This search covered 15 crystals of three elements and sought a band gap of 1.49 eV, within 0.10 eV. Each candidate was calculated individually with LDA+SOC using GPAW. All calculations used structures previously relaxed with PBEsol.

Each candidate is listed below together with its known mean atomic mass.

\begin{tabular}{lr}
\hline
candidate & mean atomic mass (u) \\
\hline
Zr2NiPt (Amm2) & 109 \\
Cs2PdCl6 (Fm-3m) & 65 \\
HfTiS4 (I-4) & 59 \\
Al4As3P (Amm2) & 45 \\
Ga2BP3 (P3m1) & 41 \\
ZnSiAs2 (I-42d) & 61 \\
Zn2PdPt (Pmmm) & 108 \\
TiTaC2 (P4/mmm) & 63 \\
AlGa2N3 (P3m1) & 35 \\
BaTiO3 (cubic perovskite) & 47 \\
ScNiSb (half-Heusler) & 75 \\
CsCdBr3 (P6\_3/mmc) & 97 \\
Ag3Au3Sn2 (Pm) & 144 \\
VRuSi (half-Heusler) & 60 \\
Zn3TeSe2 (I-4m2) & 80 \\
\hline
\end{tabular}

For crystals of three elements, earlier results indicated that the band gap was mostly smaller when the mean atomic mass was higher. The choice of candidates followed this trend.

The first candidate was Zn2PdPt, with a calculated band gap of 0.00 eV.

This result was too low, so a crystal with a lower mean atomic mass was taken next: HfTiS4, with 59 u, gave 1.54 eV.

This crystal was accordingly the one sought, and no further candidates were examined after two runs.